The question is which of 10 crystals of three elements has a mean nearest-neighbour distance of 2.849 Å, within 0.030 Å. I calculate the mean nearest-neighbour distance for one candidate at a time with PET-OMat-S+D3(BJ) in UPET.

For every candidate I already have the mean atomic mass:

| candidate | structure | mean atomic mass (u) |
|---|---|---|
| AlIn2N3 | P-3m1 | 50 |
| BiAs3Te3 | Cm | 117 |
| MgZn5O6 | P3m1 | 37 |
| Mo2SeS3 | P2_1/m | 61 |
| In4SbAs3 | P-43m | 101 |
| AlIn3Se4 | P1 | 86 |
| CdSCl | P2_1/m | 60 |
| GaInP2 | Pmn2_1 | 62 |
| KInSe2 | I-42d | 78 |
| CaCu2O2 | I4_1/amd | 40 |

Earlier results for crystals of three elements show that those with a higher mean atomic mass mostly have a larger mean nearest-neighbour distance. I use this to guide the choice of the next candidate.

The first candidate is CaCu2O2, which gives 1.933 Å. With the result below the target, I go to a higher mean atomic mass and calculate BiAs3Te3 (117 u). It gives 2.852 Å. This crystal is the one I was looking for, so the search ends here.